Selecting a crystal by maximum lasting d-shell moment from among crystals of three elements

Which of the 12 crystals of three elements has a maximum lasting d-shell moment of 2.72 μB, to within 0.10 μB? The maximum lasting d-shell moment is calculated for one candidate at a time with PBEsol+DMFT in w2dynamics. Before these calculations, all structures had been relaxed with r2SCAN. The calculations assume a paramagnet at 600 K. The maximum instantaneous d-shell moment of each candidate is known from earlier calculations and is listed below.

| candidate | structure | max. instantaneous moment of a d shell (μB) |
|---|---|---|
| SrNiBr6 | R-3m | 1.061 |
| Al3NiRh2 | P-3m1 | 1.104 |
| TiNbC2 | R-3m | 1.646 |
| TiTaW2 | Heusler | 1.585 |
| HfVO4 | P-42_1m | 1.534 |
| Fe2PtPb | F-43m | 2.865 |
| SrCo3O4 | P4/mmm | 2.899 |
| FeGePb | P4_2/mcm | 2.369 |
| Ti2SiGe | Pmc2_1 | 1.643 |
| MnAlCu2 | Heusler | 3.510 |
| TiCo2Si2 | I4/mmm | 1.625 |
| MgCuO2 | P4/mmm | 0.959 |

In earlier results for crystals of three elements, crystals whose maximum instantaneous d-shell moment is larger mostly have a maximum lasting d-shell moment that is larger as well. This trend steers the search.

1. The first candidate is TiCo2Si2, with a calculated maximum lasting d-shell moment of 0.16 μB.
2. The last result is short of the target, so the search moves to MnAlCu2, which has a larger maximum instantaneous d-shell moment (3.510 μB). It returns 3.34 μB.
3. A linear estimate from the last two results suggests a maximum instantaneous d-shell moment of roughly 3.142 μB. The nearest remaining candidate is SrCo3O4, at 2.899 μB, which yields 2.87 μB.
4. Linear estimate for the maximum instantaneous d-shell moment at the target: about 2.704 μB. Nearest remaining candidate: Fe2PtPb, at 2.865 μB, giving 2.73 μB.

This crystal meets the target of 2.72 μB, which concludes the search after four runs.